Screening crystals that contain phosphorus by electron mean free path at 300 K

The task: among 9 crystals that contain phosphorus, find one with an electron mean free path at 300 K of 5.6 nm, within 0.4 nm. Each candidate is calculated in turn with r2SCAN in the unnamed code.

From earlier calculations, we already have the Fermi velocity for each candidate:

| candidate | mean Fermi velocity (×10⁵ m/s) |
|---|---|
| Sc2PSe (R-3m) | 5.6 |
| Al2SbP (R-3m) | 8.9 |
| Co2P (antifluorite) | 5.7 |
| SnP (rock salt) | 14.2 |
| WP (NiAs type) | 7.2 |
| Mo2AsP (P-6m2) | 5.9 |
| SnP (I4mm) | 14.1 |
| HfMoPC (P3m1) | 3.2 |
| Mo2SbP (P-6m2) | 5.0 |

For crystals that contain phosphorus, earlier results help. When the Fermi velocity is higher, the electron mean free path at 300 K is mostly longer as well. The choice follows this trend.

1. Candidate one is SnP (I4mm). Its calculated electron mean free path at 300 K is 14.8 nm.
2. Above target, so the search turns to a lower Fermi velocity. WP has 7.2 ×10⁵ m/s and gives 5.4 nm.

The result matches 5.6 nm within the tolerance. The search among the crystals stops here.